At which pressure does the lattice parameter b of Li4Cd2GeSnS8 (Pm) come to 7.805 Å, within 0.004 Å? This is answered with calculations using PBEsol in the unnamed code. At settings other than 0, 0.5, 1 and 2 GPa, no runs could be done.

At 0 GPa, the first calculation gives 7.826 Å. Up to this point the value was too high. It is known that pressure usually shortens the lattice parameters, so the search moved to 1 GPa and obtained 7.783 Å. A straight line through the last two runs reaches the target at about 0.49 GPa. The nearest available setting is 0.5 GPa, which gives 7.804 Å. This is within the tolerance, so the search ended after three runs.

The table below lists all runs described above, in the order in which they were made.

\begin{tabular}{lr}
\hline
pressure (GPa) & b (Å) \\
\hline
0 & 7.826 \\
1 & 7.783 \\
0.5 & 7.804 \\
\hline
\end{tabular}